We seek the share of Mo replaced by Ta at which WMo (Ama2) has a density of states near the Fermi level of 0.703 states/eV per atom, within 0.020 states/eV per atom. The calculations use PBEsol in GPAW. The available settings are 0, 25, 50, 75 and 100 %. No others can be used.

A run at 0 % comes first. It returns 0.531 states/eV per atom. An extreme setting was tried first. The value there is too low. Only one direction is left open. Setting 25 % is run next. It yields 0.536 states/eV per atom. The value moved toward the target but fell short of it. We go further, to 50 %. The result is 0.691 states/eV per atom. The target of 0.703 states/eV per atom is met within the tolerance. The search stops here.

All runs from the steps above are collected below in the order in which they were made.

```
share replaced (%)  DOS within 0.4 eV of the Fermi level (states/eV per atom)
0                                                                       0.531
25                                                                      0.536
50                                                                      0.691
```